The surface energy of films with (001) faces that contain indium and the choice of a candidate

The search is for a crystal among 9 films with (001) faces that contain indium whose surface energy is 0.429 J/m², within 0.030 J/m². Candidates are calculated one at a time with PBEsol in GPAW.

Earlier calculations give the mean nearest-neighbour distance of each candidate, as listed below.

| candidate | crystal structure | film | mean nearest-neighbour distance (Å) |
|---|---|---|---|
| NbInO4(001) | P2/c | 7.7 Å | 1.920 |
| GaInBi2(001) | P-4m2 | 4.8 Å | 2.995 |
| In(001) | Cmce | 10.1 Å | 2.983 |
| InAs(001) | rock salt | 14.1 Å | 2.789 |
| Ca3In2As4(001) | Pnnm | 8.7 Å | 2.727 |
| ScInN2(001) | I4_1/amd | 9.1 Å | 2.209 |
| InN(001) | rock salt | 14.0 Å | 2.308 |
| YInN2(001) | I4_1/amd | 9.3 Å | 2.285 |
| GaInS3(001) | C2/m | 14.0 Å | 2.354 |

Earlier results for films with (001) faces that contain indium show that those with a larger mean nearest-neighbour distance mostly have a lower surface energy. This relation guides the choice among the candidates.

1. The calculation for the first candidate, InAs(001), yields 0.463 J/m².
2. This is too high, so a crystal with a larger mean nearest-neighbour distance comes next: In(001), with a mean nearest-neighbour distance of 2.983 Å. It gives 0.446 J/m².

It is thus the crystal that was looked for.